At what biaxial strain in the (001) plane does NaHO (P2_1/m) reach an in-plane stress of 2.026 GPa, within 0.200 GPa? Calculations with r2SCAN in the unnamed code can answer that, as follows. The set of settings is fixed at -2, -1, +1 and +2 %, and runs outside that set are not possible.

I started at -1 %, which gives -1.187 GPa.

So far the result is too low, and because more stretching needs more tensile stress, the search moves to +2 %. That run gives 1.993 GPa.

That counts as a match for the target, and the search is finished after two runs.